This section describes a search for the strain along [1-100] under uniaxial stress that brings the density of MoTe2 (P6_3/mmc) to 7.17 g/cm³, within a tolerance of 0.01 g/cm³. All runs used rVV10 in the unnamed plane-wave code. Only the settings 0, +1.2, +2.4 and +3.6 % are accessible in these calculations.

The first run, at 0 %, gives 7.31 g/cm³. At this point the value is too high. It is known that stretching a crystal usually lowers its density. Following this, we chose +1.2 %, which gives 7.26 g/cm³. The linear estimate based on the last two runs is about +3.4 %. At +3.6 %, the nearest setting available, the result is 7.17 g/cm³. This is within the tolerance, so the search is complete.